Searching crystals of space group P3m1 for a chosen maximum zone-centre phonon frequency without LO shift

Among 11 crystals of space group P3m1, one with a maximum zone-centre phonon frequency without LO shift of 750.6 cm⁻¹ within 20.0 cm⁻¹ is the goal. We compute the maximum zone-centre phonon frequency without LO shift candidate by candidate with PET-OMAD-S in UPET 0.3.1. Earlier calculations supply the mean nearest-neighbour distance for all candidates, and the table below lists them.

\begin{tabular}{lr}
\hline
candidate & mean nearest-neighbour distance (Å) \\
\hline
SrGaSiH & 2.1010 \\
InBiS2 & 2.6613 \\
Al2In6AsP7 & 2.4811 \\
HfNb2CN2 & 2.2053 \\
Al2Ga4Sb3P3 & 2.4531 \\
YAlGa4N6 & 1.9610 \\
SrMgCuSb2 & 2.8373 \\
HfWC & 2.1744 \\
Al2SbAs & 2.5198 \\
Si2SnPbC2 & 2.1018 \\
InAlSb2 & 2.7069 \\
\hline
\end{tabular}

Earlier results indicate that, within crystals of space group P3m1, the maximum zone-centre phonon frequency without LO shift is mostly lower where the mean nearest-neighbour distance is larger. This trend guides the selection.

1. The first candidate is SrMgCuSb2, and its maximum zone-centre phonon frequency without LO shift is 273.2 cm⁻¹.
2. That is too low, so the next candidate has a smaller mean nearest-neighbour distance: HfNb2CN2, at 2.2053 Å. It gives 638.5 cm⁻¹.
3. The linear estimate from the two latest results points to a mean nearest-neighbour distance near 2.0114 Å. The closest remaining candidate is YAlGa4N6, at 1.9610 Å, which yields 744.8 cm⁻¹.

The search therefore ends with this crystal, after three runs.